### The strain along [001] under uniaxial stress at which WO3 (Cmcm) attains a chosen band gap

Here the question is at which strain along [001] under uniaxial stress the band gap of WO3 (Cmcm) comes to 1.24 eV (within 0.02 eV). Calculations with PBE in CP2K provide the answer. We used structures that had previously been relaxed with r2SCAN. Runs are available at 0, +1.2, +2.4 and +3.6 % and at no other settings.

Our first calculation was done at 0 %. It yields 1.42 eV.

Because the first run was already at a limit of the range and came out too high, the remaining choices all fall on one side. +1.2 % was next in line and produced 1.24 eV.

The result falls within the tolerance, so this setting is the one we keep.